**Thickness of a film with (100) faces required for a target electron affinity in Na2BiSbO4 (C2)**

Calculations with PBE in VASP 6.6.1 determine the thickness of a film with (100) faces at which the electron affinity of Na2BiSbO4 (C2) comes to 3.74 eV, within 0.04 eV. Runs are available only at 5.9, 8.8, 11.8 and 14.7 Å.

A first calculation at 11.8 Å yields 3.89 eV. Since the value is too high and its trend unknown, the next run goes to 5.9 Å and gives 3.26 eV. With the target between the values at 5.9 Å and 11.8 Å, the run at 8.8 Å comes next and gives 3.76 eV. This lies within the tolerance of the target, so the search ends.